The task is to pick, from 11 crystals of two elements, a crystal with a longitudinal speed of sound of 11.45 km/s within 0.06 km/s. We calculate the longitudinal speed of sound with MEAM in LAMMPS, one candidate at a time. We begin from the mean nearest-neighbour distance of each candidate, known from earlier calculations and shown in the table below.

| candidate | structure | mean nearest-neighbour distance (Å) |
|---|---|---|
| ZrAg | P4/nmm | 2.912 |
| Cr5Ni | Cmmm | 2.461 |
| TiCo | CsCl type | 2.530 |
| CoNi7 | Fm-3m | 2.493 |
| CoNi6 | C2/m | 2.489 |
| SiC | wurtzite | 1.885 |
| Co7Pt | Fm-3m | 2.576 |
| Ni4Pd | C2/m | 2.500 |
| Co5Ni | P2/m | 2.494 |
| Ni5Pt | C2/m | 2.504 |
| Li5Mg3 | Cmmm | 2.932 |

In earlier results for crystals of two elements, the mean nearest-neighbour distance and the longitudinal speed of sound mostly move in opposite directions, those with a larger mean nearest-neighbour distance having a lower longitudinal speed of sound. We follow this trend in choosing. Starting with Co5Ni, we obtain 6.06 km/s. This is too low, so we turn to a crystal with a smaller mean nearest-neighbour distance: SiC, with 1.885 Å. It gives 11.47 km/s. That settles the search: this crystal is the one that was looked for.